At which strain along a shortest lattice vector under uniaxial stress does the minimum direct gap of GaS (single layer) come to 2.769 eV, within 0.010 eV? This was answered with PBEsol calculations in Quantum ESPRESSO. Runs were possible only at -1.6, -0.8, 0, +0.8 and +1.6 %.

The search started at 0 %, which gave 2.654 eV. The value was below the target. With a single run the direction was unknown, so a second run followed at −0.8 %, giving 2.728 eV. The last two results, joined by a straight line, pointed to about −1.24 %. The nearest setting was −1.6 %, which gave 2.802 eV. No available setting satisfied the tolerance. The two neighbouring runs, −1.6 % and −0.8 %, enclosed 2.769 eV between them. The nearer result belonged to −1.6 % (2.802 eV), and linear interpolation indicated about −1.24 %.